# Finding the biaxial strain in the (0001) plane at which MgGeN2 (R3m) reaches a chosen elastic constant C11

For MgGeN2 (R3m), the task is to find the biaxial strain in the (0001) plane at which the elastic constant C11 comes to 232.48 GPa, give or take 3.00 GPa. The runs were done with PBEsol in Quantum ESPRESSO. Keep in mind that we can only run the calculations at -1.5, -0.75, 0, +0.75 and +1.5 %, so the answer has to be one of those settings.

At 0 %, the starting point, the result is 260.89 GPa. The value is too high, but a single run cannot show which way the setting should change. A second run at +0.75 % gives 247.35 GPa. A linear estimate from the last two runs suggests +1.57 %. I ran the nearest available setting, +1.5 %, and got 233.46 GPa. This result is within the tolerance, which ends the search.

For reference, here is every run in the order it was done.

\begin{tabular}{lr}
\hline
strain (\%) & C11 (GPa) \\
\hline
0 & 260.89 \\
0.75 & 247.35 \\
1.5 & 233.46 \\
\hline
\end{tabular}